Which of 13 crystals that contain bromine has a transverse speed of sound of 1.56 km/s, within 0.04 km/s? To find out, we calculate the transverse speed of sound with PBEsol in the unnamed plane-wave code, one candidate at a time.

The mean atomic mass is already known for every candidate and is listed in the table below.

| candidate | mean atomic mass (u) |
|---|---|
| Rb4Br3Cl (Im-3m) | 77.1 |
| K4IBr2Cl (I4/mmm) | 59.8 |
| CuAg3Br4 (P-43m) | 88.3 |
| CsAg2BrCl2 (P2_1/m) | 83.2 |
| Cs2SnBr6 (Fm-3m) | 96.0 |
| Cs4Br3Cl (Im-3m) | 100.9 |
| Cs2Ag4IBrCl4 (Pm) | 87.2 |
| K2Na3Br5 (I4/mmm) | 54.7 |
| Cs4BrCl3 (Im-3m) | 89.7 |
| Li6BrClO2 (P4/mmm) | 18.9 |
| Na3CrBr6 (P-31c) | 60.0 |
| K4Br3Cl (Im-3m) | 53.9 |
| LaBr2Cl (Pm) | 83.5 |

A useful guide here comes from earlier results for crystals that contain bromine. In these, a higher mean atomic mass is mostly found together with a lower transverse speed of sound, and we chose candidates accordingly. First we calculate LaBr2Cl, which gives 1.88 km/s. This is too high, so we next take a crystal with a higher mean atomic mass: Cs2SnBr6, whose mean atomic mass is 96.0 u. It gives 1.16 km/s. Drawing a straight line through the last two results, we expect the target near a mean atomic mass of 89.1 u. The closest remaining candidate is Cs4BrCl3 (89.7 u), which yields 1.56 km/s. So this is the crystal that was sought, and the search ends at this point.